# Strain along [110] under uniaxial stress as a control on the transverse strain of BaCaTi2O6 (P4/mmm)

The aim here is to find the strain along [110] under uniaxial stress at which BaCaTi2O6 (P4/mmm) attains a transverse strain of 0.25 %, to within 0.03 %. The transverse strain is computed with rigid-ion Morse in LAMMPS. Calculations are available only at the following settings: -1, -0.5, +0.5 and +1 %.

We begin at +1 %, where the calculation yields -0.25 %. The current value is too low, and the physics offers a clear guide here: a crystal that is stretched in one direction usually shrinks across it. Following this, the search turns to +0.5 %, where the value is -0.12 %. Fitting a straight line to the last two results gives an estimate of about -0.92 %. The nearest available choice is -1 %, where the calculation returns 0.26 %. With the result now inside the tolerance, the search ends. It required three runs in all.

All runs mentioned in this section appear in the table below, listed chronologically.

```json
[
  {"strain (%)": 1, "transverse strain (%)": -0.25},
  {"strain (%)": 0.5, "transverse strain (%)": -0.12},
  {"strain (%)": -1, "transverse strain (%)": 0.26}
]
```